Picking, from crystals that contain gallium, a crystal with a chosen maximum atomic spin moment

Suppose a maximum atomic spin moment of 2.8 μB is required, within 0.2 μB. Which of 13 crystals that contain gallium provides it? We calculate candidates one at a time, using VASP with PBE+U.

The volume per atom of each candidate is known from earlier calculations and is listed in the table below.

| candidate | structure | volume per atom (Å³) |
|---|---|---|
| MnGa2O4 | spinel | 11.29 |
| Ca3GaFeO6 | R-3c | 12.09 |
| Cr3GaCu2O8 | R-3m | 10.80 |
| Gd8Ga3Co | P6_3mc | 26.43 |
| Gd2GaTc | P6_3cm | 22.74 |
| EuGaSn | Cmcm | 28.08 |
| Gd3Ga5Ni2Ge4 | Immm | 18.57 |
| EuGa3Os | Pm-3m | 18.88 |
| GaNi2O4 | spinel | 10.31 |
| Ga2CoO4 | spinel | 10.82 |
| Sr3Eu2Ga9 | R-3m | 24.17 |
| CsGaFeF6 | Imma | 16.48 |
| Mg3VGaO6 | Cm | 11.56 |

Here we rely on earlier results for crystals that contain gallium, in which a larger volume per atom mostly goes together with a larger maximum atomic spin moment. We begin with CsGaFeF6 and obtain 3.8 μB. Too high, then. Next is Ca3GaFeO6, whose volume per atom of 12.09 Å³ is smaller, and it yields 4.2 μB. For Ca3GaFeO6, the outcome runs against the tendency, so volume per atom does not account for everything. The search goes on. To bring the result down, the search picks a crystal with a smaller volume per atom: GaNi2O4 (10.31 Å³). It gives 1.6 μB. By a straight line through the two latest results, the target lies near a volume per atom of 11.13 Å³. Trying MnGa2O4 (11.29 Å³) gives 4.6 μB. To bring the value down, Cr3GaCu2O8 is calculated (volume per atom 10.80 Å³, smaller): 2.9 μB. With this crystal the search ends after five runs.